**Required strain along [001] under uniaxial stress for a target volume per atom in TiSiGeO6 (P2)**

The volume per atom of TiSiGeO6 (P2) depends on the strain along [001] under uniaxial stress. Target: 16.52 Å³, tolerance 0.01 Å³. Each run is a PBEsol calculation in VASP. We can run at -3.6, -2.4, -1.2 and 0 % and at no other setting.

We begin at 0 % and get 16.70 Å³. The value so far is too high. Since stretching a crystal usually gives it more volume, the next setting is -1.2 %. It gives 16.65 Å³. The last two points, joined by a straight line, hit the target near -4.3 %. Next run: -3.6 %. Result: 16.52 Å³. This falls within the tolerance, and the search is done.